At what strain along a shortest lattice vector under uniaxial stress does the band gap of B2PN (single layer) come to 1.89 eV, within a tolerance of 0.02 eV? This is settled by calculations at the PBE level in Quantum ESPRESSO. Calculations are, however, available only at -1.6, -0.8, 0, +0.8 and +1.6 %, so the answer must be drawn from these settings alone.

The first run, at +1.6 %, gives 1.99 eV.

+0.8 % is taken next, because the first run, made at the outermost setting, returned a value that was too high and so left only one direction open. The value at +0.8 % is 1.88 eV.

The target of 1.89 eV is thereby met to within the tolerance, and the search stops here.